### Search among crystals of space group Cmcm for a target formation energy

The question is which of 15 crystals of space group Cmcm has a formation energy of -0.46 eV/atom, within 0.07 eV/atom. The formation energy is calculated with MACE-MPA-0 in MACE, one candidate at a time. The following table gives the mean nearest-neighbour distance of the candidates. These values come from earlier calculations.

| candidate | mean nearest-neighbour distance (Å) |
|---|---|
| YMgGe | 2.8782 |
| YTlGe | 3.0258 |
| InCd2O | 2.5543 |
| MgBi2O5 | 2.1624 |
| NiMo3B3 | 2.0846 |
| CsAuSe | 2.8557 |
| EuRh2SiAs | 2.5567 |
| Li4SnO4 | 1.9770 |
| YSc2N3 | 2.2615 |
| K2AgBi | 3.2386 |
| ZrSi | 2.5945 |
| Al3SbAs2 | 2.6427 |
| MgSeO4 | 1.7293 |
| Al3Sb2As | 2.7134 |
| MgSO4 | 1.5721 |

Earlier results cover crystals of space group Cmcm. Within this group, the formation energy is mostly higher when the mean nearest-neighbour distance is larger. This trend guides the next choice. YSc2N3 is calculated first. It gives -1.83 eV/atom. Since the value is too low, K2AgBi follows. Its mean nearest-neighbour distance of 3.2386 Å is larger. The calculation gives -0.34 eV/atom. The target should lie near a mean nearest-neighbour distance of 3.1599 Å, by a straight line through the last two results. YTlGe has 3.0258 Å, the nearest value left. The calculation gives -0.37 eV/atom. By a straight line through the last two points, the target needs a mean nearest-neighbour distance of about 2.3874 Å. Of the remaining crystals, InCd2O is closest with 2.5543 Å. It yields -0.47 eV/atom. This crystal is the one sought. The search ends after four runs.